## Strain along [100] under uniaxial stress needed to reach a target uniaxial stress for SiGeO4 (Cmmm)

For SiGeO4 (Cmmm), runs with PBE in VASP 6.6.1 search for the strain along [100] under uniaxial stress that brings the uniaxial stress to 6.884 GPa, within 0.900 GPa. Runs are possible only at -2.4, -1.2, +1.2 and +2.4 %.

A first calculation at −2.4 % returns −11.703 GPa. So far the result is too low. Because more stretching needs more tensile stress, the search turns to +1.2 %. The run there gives 4.988 GPa. Still short of the target, so the search continues to +2.4 %: 9.466 GPa. Outcome: no setting qualifies. The target, 6.884 GPa, sits between the results for the adjacent settings +1.2 % and +2.4 %, and both miss the tolerance. Best is +1.2 %, at 4.988 GPa. A linear estimate places the target near +1.7 %.